### Transverse strain of Ti7Nb2 (P-6m2) as a function of strain along [0001] under uniaxial stress

This section determines, by PET-OMat-S calculations in UPET, the strain along [0001] under uniaxial stress for which the transverse strain of Ti7Nb2 (P-6m2) is -0.14 %, within 0.03 %. Runs are restricted to the settings -1.6, -0.8, +0.8 and +1.6 %.

Starting at +1.6 %, the calculation gives -0.29 %.

At this stage the result was too low. It is known that a crystal that is stretched in one direction usually shrinks across it. Accordingly, the search moved to +0.8 %, where the calculated value was -0.15 %.

As this is within the tolerance of the target value, no further runs were made. The search required two runs.